The task is to find, among 16 crystals of two elements, one with a band gap of 3.046 eV, within 0.200 eV. Candidates are calculated one by one with PBE+D3(BJ) in CP2K. These calculations start from structures already relaxed with PBEsol. Each candidate's mean atomic mass is already available. The table shows it:

| candidate | structure | mean atomic mass (u) |
|---|---|---|
| LiC6 | P6/mmm | 11.29 |
| GaP | zinc blende | 50.35 |
| ZnSe2 | Pa-3 | 74.44 |
| Si3N4 | P31c | 20.04 |
| GaF3 | ReO3 type | 31.68 |
| MgS | rock salt | 28.18 |
| ZnSe | wurtzite | 72.18 |
| ZnAg3 | Imm2 | 97.25 |
| In2S3 | R-3c | 65.16 |
| InAu | R-3m | 155.89 |
| Ge3Sn | P-3m1 | 84.15 |
| Sb2O3 | Pccn | 58.30 |
| MgO | rock salt | 20.15 |
| SrGa4 | I4/mmm | 73.30 |
| GaSb | Pa-3 | 95.74 |
| Li3P | P6_3/mmc | 12.95 |

Earlier results for crystals of two elements show that a higher mean atomic mass mostly goes with a smaller band gap. This guides the choice among these candidates.

First comes ZnSe2. The calculated band gap is 0.712 eV. Too low. Next comes Si3N4, whose mean atomic mass is lower at 20.04 u. Its result is 4.708 eV. A straight line through the two latest results hits the target at a mean atomic mass of roughly 42.67 u. The best match left is GaP with 50.35 u. Its value is 1.606 eV. A straight line through the last two results puts the target at a mean atomic mass of about 36.28 u. Of the remaining candidates, GaF3 comes nearest, at 31.68 u. It gives 3.922 eV. The range from 31.68 u to 50.35 u is where the wanted mean atomic mass should lie. That range follows from the results so far and the rule that guided the search. It contains no untried candidate. The closest result was 3.922 eV, for GaF3. The search ends here without a match.